Strain along [100] under uniaxial stress as a control parameter for the density of FeCo2Sn3 (Cmmm)

It is to be determined at which strain along [100] under uniaxial stress the density of FeCo2Sn3 (Cmmm) reaches 8.319 g/cm³, within 0.004 g/cm³. This is answered by calculations with PET-OMat-S in UPET 0.3.1. Calculations can be performed only at -1, -0.5, 0, +0.5 and +1 %.

At 0 %, a value of 8.341 g/cm³ is obtained in the first run.

The value obtained so far is too high. Since stretching a crystal usually lowers its density, the next run is made with +0.5 %, which gives 8.319 g/cm³. This is within the tolerance around the target of 8.319 g/cm³, and the search is ended after two runs.